## Finding the biaxial strain in the (0001) plane for a target density in MgZnSn2O6 (R3)

The question is at which biaxial strain in the (0001) plane the density of MgZnSn2O6 (R3) reaches 5.705 g/cm³, within 0.010 g/cm³. Calculations with SevenNet-0 in SevenNet answer it. Calculations are available only at 0, +1.2, +2.4 and +3.6 %.

At 0 %, the first run gives 5.940 g/cm³. The current value is too high. From physics, stretching a crystal usually lowers its density. The search therefore moves to +1.2 %. This run gives 5.863 g/cm³. A linear estimate from the last two runs puts the target near +3.7 %. The closest setting that can be used is +3.6 %. The run there gives 5.711 g/cm³. With 5.711 g/cm³ at +3.6 %, the target is met. The search took three runs.